Among 13 crystals of three elements, which has a density of 5.040 g/cm³? We accept a deviation of 0.300 g/cm³. The density comes from BEEF-vdW calculations in VASP, one candidate at a time. We already have the mean atomic mass for all candidates. The table lists it.

```
candidate	mean atomic mass (u)
Hf4C3O (R-3m)	96
TiTa2Si6 (C222)	64
ZrHfO4 (Pc)	56
TaCo2Ru (P4/mmm)	100
Al2SbAs (P-6m2)	63
TiCrN2 (P4/mmm)	32
Ga4FeIr3 (Im-3m)	114
Ni5SiAs (P4/mmm)	57
AgGaS2 (I-42d)	60
Ga4SbP3 (P6_3mc)	62
V2CrFe (Heusler)	52
YGaO3 (cubic perovskite)	41
BaCuGe3 (Fmm2)	84
```

For crystals of three elements, earlier results show that a higher mean atomic mass mostly goes with a higher density. This guides the choice.

The first candidate is AgGaS2. Its density comes out as 4.435 g/cm³. That is too low. So we take a crystal with a higher mean atomic mass: Al2SbAs, at 63 u. It gives 4.879 g/cm³. The target was 5.040 g/cm³, and this crystal meets it. We stop after two runs.